Target: a mean nearest-neighbour distance of 1.9852 Å (tolerance 0.0008 Å) for NbWO4 (Cmmm), to be reached by adjusting the strain along [100] under uniaxial stress. Method PBEsol, code VASP. The available settings are -1.5, -0.75, 0, +0.75 and +1.5 %, and runs at any other setting are not possible.

A first calculation at 0 % yields 1.9916 Å.
Stretching a crystal usually moves its atoms apart. With the value too high, -0.75 % is the next setting, and it yields 1.9871 Å.
The last step went in the right direction but not far enough. The next run, at -1.5 %, goes further and gives 1.9829 Å.
Between the neighbouring settings -1.5 % and -0.75 % the result passes through 1.9852 Å, yet neither is within tolerance. The nearer of the two is -0.75 %, giving 1.9871 Å. The linear estimate for the target is about -1.09 %.

All runs described above are listed below in the order in which they were made.

```
strain (%)  mean nearest-neighbour distance (Å)
0                                        1.9916
-0.75                                    1.9871
-1.5                                     1.9829
```